Which of 13 crystals that contain zirconium has a mean nearest-neighbour distance of 2.339 Å, within 0.020 Å? The mean nearest-neighbour distance is calculated with PBE+D3(BJ) in GPAW, one candidate at a time.

For all candidates the mean atomic mass is known and listed below.

\begin{tabular}{lrr}
\hline
candidate & structure & mean atomic mass (u) \\
\hline
ZrWTe2Se2 & P2/m & 114.7 \\
ZrBrN & Pmmn & 61.7 \\
ZrSn2Se3S3 & P3m1 & 73.5 \\
ZrW3Se4S4 & P-6m2 & 90.6 \\
Zr2HfVSe8 & C2/m & 87.0 \\
ZrSnSe4 & P-3m1 & 87.6 \\
ZrTe5 & Cmcm & 121.5 \\
Zr2HfSe6 & P-31m & 92.8 \\
ZrPbTe4 & Cmc2\_1 & 134.8 \\
ZrHf2Se2S4 & P3m1 & 81.6 \\
ZrSnN2Cl2 & C2/m & 51.5 \\
Zr4Se3S5 & P3m1 & 63.5 \\
ZrHfTeSeS2 & Pm & 90.1 \\
\hline
\end{tabular}

Earlier results for crystals that contain zirconium show that a higher mean atomic mass mostly goes with a larger mean nearest-neighbour distance. This guides the choice of candidates. Starting with Zr2HfSe6 gives a mean nearest-neighbour distance of 2.671 Å. This is too high, so the next candidate has a lower mean atomic mass: ZrSnN2Cl2, with 51.5 u. It gives 2.311 Å. Following a linear estimate, the target should lie at a mean atomic mass of about 54.7 u. No remaining crystal is closer to this than ZrBrN, at 61.7 u. Its result is 2.340 Å. That is close enough to the target, and this crystal is the one looked for.